### Which of the crystals of two elements has the wanted volume per atom

Target volume per atom: 23.75 Å³, within 0.60 Å³. Candidates: 10 crystals of two elements. Calculated one by one, PBE, the unnamed code. Mean atomic mass is already known for every candidate. Listed below.

| candidate | structure | mean atomic mass (u) |
|---|---|---|
| Ta4H3 | P-42m | 103.8 |
| BeN | R3m | 11.5 |
| BaBr | Pmmm | 108.6 |
| Li3F | P-62m | 10.0 |
| HfO2 | P1 | 70.2 |
| Sn2F | antifluorite | 85.5 |
| PtF2 | Cmmm | 77.7 |
| MoS2 | I4_1/amd | 53.4 |
| SnAs | rock salt | 96.8 |
| MgO | CsCl type | 20.2 |

Earlier results on crystals of two elements: mean atomic mass and volume per atom mostly rise together. A higher mean atomic mass usually means a larger volume per atom. This guides which candidate to try.

Li3F first. Result: 15.33 Å³. This is below the target, so a crystal with a higher mean atomic mass is next: MoS2, with 53.4 u. It gives 17.49 Å³. Too low a result points to a higher mean atomic mass, and HfO2, at 70.2 u, is calculated next, yielding 11.40 Å³. HfO2 moved away from the target, against the rule of thumb. So mean atomic mass is not all that counts. Search continues. Under target, so higher mean atomic mass next. Candidate BaBr, mean atomic mass 108.6 u. Result: 48.72 Å³. From the last two results, a straight line points to a mean atomic mass of about 82.9 u. Ran Sn2F (85.5 u): 23.46 Å³. So this crystal meets the target of 23.75 Å³. Search finished after five runs.